A search among crystals that contain silicon for a chosen density

Among 15 crystals that contain silicon, a crystal with a density of 7.8 g/cm³, within 0.3 g/cm³, was sought. Candidates were calculated one after another with PBEsol in VASP. The following table lists the known mean atomic mass of each candidate.

```
candidate       structure  mean atomic mass (u)
SiC7                P-43m                    14
TiNi4Si3               R3                    46
Ti4Pt4SiGe3         P-43m                   101
YMnSi              P4/nmm                    57
Si3SnO8              P3m1                    28
Ti5NiSi3Ge3          Imm2                    50
Si5GeSnC5            P3m1                    33
Si3Ge                  R3                    39
Si7Sn                Pmm2                    39
Si3GeC2            P6_3mc                    30
Si2C             I4_1/amd                    23
SiSn2PbO8           I-4m2                    50
ZnPtSi       half-Heusler                    96
Si7C                   R3                    26
Hf2SiC               Imm2                    99
```

In selecting candidates, I relied on the trend found earlier for crystals that contain silicon: those with a higher mean atomic mass mostly showed a higher density.

The calculation for Si3SnO8, the first candidate, gave 2.3 g/cm³. To bring the value up, the search moved to a higher mean atomic mass: ZnPtSi, with 96 u, gave 9.9 g/cm³. The value exceeded the target, and YMnSi, whose mean atomic mass of 57 u was lower, was calculated next. It gave 5.4 g/cm³. The closest value obtained was 9.9 g/cm³, for ZnPtSi. The results up to that point, read together with the rule used to choose candidates, indicated that the wanted crystal would have a mean atomic mass between 57 u and 96 u. Because no remaining candidate had a mean atomic mass within that range, the search was concluded after three runs without a match.